### Screening crystals of space group P4/mmm for a given Debye temperature

Which of these 12 crystals of space group P4/mmm has a Debye temperature of 346 K, within 20 K? To find out, we calculate the Debye temperature candidate by candidate, with PET-OMat-S in UPET. From earlier calculations, the mean nearest-neighbour distance of each candidate is already known. The values are listed below.

\begin{tabular}{lr}
\hline
candidate & mean nearest-neighbour distance (Å) \\
\hline
TiGa2Ag & 2.822 \\
Fe3Pd2Pt & 2.685 \\
MnFeNi6 & 2.492 \\
ZrVN2 & 2.198 \\
TiGaRu2 & 2.641 \\
Ru2WMo & 2.747 \\
V2SiN & 2.273 \\
Zn3PtTeSe3 & 2.719 \\
HfTiC2 & 2.247 \\
W2MoO9 & 1.920 \\
AlTlSeS & 2.799 \\
Ca2TiRuO6 & 2.098 \\
\hline
\end{tabular}

For crystals of space group P4/mmm, earlier results suggest a simple trend: the mean nearest-neighbour distance and the Debye temperature tend to move in opposite directions, so a larger mean nearest-neighbour distance mostly means a lower Debye temperature. We let this trend guide the search.

The first candidate is Ca2TiRuO6, and its Debye temperature comes out as 607 K. That lies above the target, so we look for a larger mean nearest-neighbour distance. The choice is Fe3Pd2Pt, whose mean nearest-neighbour distance is 2.685 Å, and the result is 364 K. Since this falls within the tolerance, this crystal is the answer, found after two runs.